**Crystals of space group Cm with a specified maximum zone-centre phonon frequency without LO shift**

The task is to find, among 12 crystals of space group Cm, one with a maximum zone-centre phonon frequency without LO shift within 20 cm⁻¹ of 426 cm⁻¹. Each candidate requires a separate PBEsol calculation in VASP 6.6.1.

Values of bulk modulus for the candidates, from earlier calculations:

| candidate | bulk modulus (GPa) |
|---|---|
| AlGa2P2N | 105.3 |
| Ga4Sb2AsP | 62.5 |
| Ga2Se2S | 33.6 |
| AlIn2AsP2 | 68.8 |
| Bi3SbTe3S3 | 25.7 |
| Ga2In2SbAs3 | 56.2 |
| Sc3AlInN5 | 212.6 |
| Al2Ga3AsP4 | 82.7 |
| BiSb3Te4Se2 | 33.8 |
| AlGaIn2Sb4 | 46.1 |
| NbAl2SbO8 | 180.7 |
| In3SbAsP | 53.6 |

Among crystals of space group Cm, a higher bulk modulus has in earlier results mostly gone with a higher maximum zone-centre phonon frequency without LO shift. The choice of candidates follows this rule.

Ga4Sb2AsP is calculated first. Its maximum zone-centre phonon frequency without LO shift is 341 cm⁻¹.

Since the value lies below the target, Al2Ga3AsP4 is chosen for its higher bulk modulus of 82.7 GPa. It yields 435 cm⁻¹.

This is the crystal sought. The search is complete after two runs.